The band gap of SiO2 (I-42d) is to reach 6.74 eV within 0.02 eV. The biaxial strain in the (110) plane needed is found by calculations with r2SCAN in VASP. Runs are possible only at -4.5, -3, -1.5 and 0 %.

First run at 0 % gives 6.53 eV.
Since the first run, at an extreme setting, fell short, the remaining candidates all lie on one side. -1.5 % gives 6.64 eV.
A straight line through the last two runs reaches the target at about -2.9 %. The nearest available setting, -3 %, gives 6.75 eV.
That matches 6.74 eV within tolerance, and the search stops here, after three runs.